Which of 10 crystals of space group R-3m has an elastic constant C33 of 383.7 GPa, within 10.0 GPa? The elastic constant C33 is calculated with PBEsol in VASP, one candidate at a time. Previous calculations have established the volume per atom of all the candidates, which are summarised in the table below.

| candidate | volume per atom (Å³) |
|---|---|
| BaHgSe2 | 43.364 |
| CdPb3Se4 | 26.792 |
| Y2Sc3N5 | 12.413 |
| Hf2GaC | 15.807 |
| NaAsSe2 | 22.652 |
| BaHgO2 | 23.352 |
| BaHgS2 | 38.353 |
| BaMgC2O6 | 12.004 |
| GaInN2 | 10.981 |
| Ba2SbCl | 38.070 |

The choice of candidates is guided by a trend seen in earlier results for crystals of space group R-3m, in which a larger volume per atom is mostly accompanied by a lower elastic constant C33.

1. The search starts with BaHgS2, which gives 66.2 GPa.
2. The result falls short of the target, and the search turns to a smaller volume per atom. The choice is Y2Sc3N5, at 12.413 Å³, which yields 390.2 GPa.

This is the crystal the search was meant to find, and it took two runs to reach it.